Finding the biaxial strain in the (11-20) plane at which GaAlN2 (P3m1) reaches a target strain normal to the plane

For GaAlN2 (P3m1), the aim is to find the biaxial strain in the (11-20) plane at which the strain normal to the plane comes to 0.989 %, within 0.090 %, using PBE calculations in VASP. Only the settings -1.5, -0.75, +0.75 and +1.5 % were available for the runs.

Starting at -0.75 %, the calculation gives 0.462 %. It is known that a crystal that is stretched in a plane usually gets thinner across it. With the present value too low, the next run therefore uses -1.5 %, which yields 0.965 %. With this value inside the tolerance, the search is complete after two runs.